W3MoO12 (I4mm): finding the biaxial strain in the (110) plane that gives a target volume per atom

The aim was a volume per atom of 14.137 Å³ for W3MoO12 (I4mm), within 0.040 Å³, by varying the biaxial strain in the (110) plane. Calculations used PET-MAD-S 1.6 in UPET 0.3.1. Only -2, -1, 0, +1 and +2 % are available as settings for the runs.

The first run, at 0 %, gives 13.988 Å³.

It is known that stretching a crystal usually gives it more volume. The result so far was too low, so the next setting was +1 %. This gave 14.162 Å³.

This is within the tolerance, and the search ends.